Which of 10 films with (11-20) faces that contain sulfur has an ionisation energy of 4.795 eV within 0.060 eV? Candidates calculated in turn with PBEsol using GPAW 26.7.0. Mean nearest-neighbour distance for each candidate, from earlier calculations:

\begin{tabular}{lrrr}
\hline
candidate & crystal structure & film & mean nearest-neighbour distance (Å) \\
\hline
ZnS(11-20) & P6\_3mc & 9.5 Å & 2.2749 \\
Ga2CS(11-20) & R3m & 7.0 Å & 2.0551 \\
Zn3SeS2(11-20) & P3m1 & 5.8 Å & 2.2902 \\
CdZnS2(11-20) & P3m1 & 5.9 Å & 2.3226 \\
Sn2PbS3(11-20) & P-3m1 & 8.2 Å & 2.6422 \\
SnPbTeS(11-20) & R3m & 8.6 Å & 2.7441 \\
GaCuTeS(11-20) & R3m & 6.0 Å & 2.3192 \\
MgZn2CdS4(11-20) & P3m1 & 3.9 Å & 2.2840 \\
MnCdSeS(11-20) & R3m & 3.8 Å & 2.4188 \\
Zr2HfS6(11-20) & P-3m1 & 7.0 Å & 2.4532 \\
\hline
\end{tabular}

Earlier results for films with (11-20) faces that contain sulfur show that a larger mean nearest-neighbour distance mostly goes with a lower ionisation energy. This guides the choice of candidates here.

The first candidate, Sn2PbS3(11-20), gives 4.453 eV.

This is too low, so the next candidate has a smaller mean nearest-neighbour distance: MnCdSeS(11-20), with 2.4188 Å. It gives 4.727 eV.

From the last two results, linearly, target at mean nearest-neighbour distance ≈ 2.3634 Å. CdZnS2(11-20) comes closest with 2.3226 Å and gives 6.118 eV.

Search closed without a match. From the results so far and the rule guiding the search, the wanted crystal should have a mean nearest-neighbour distance between 2.3226 Å and 2.4188 Å. None of the untried candidates falls in that range. Closest result: MnCdSeS(11-20), at 4.727 eV. Stopped after three runs.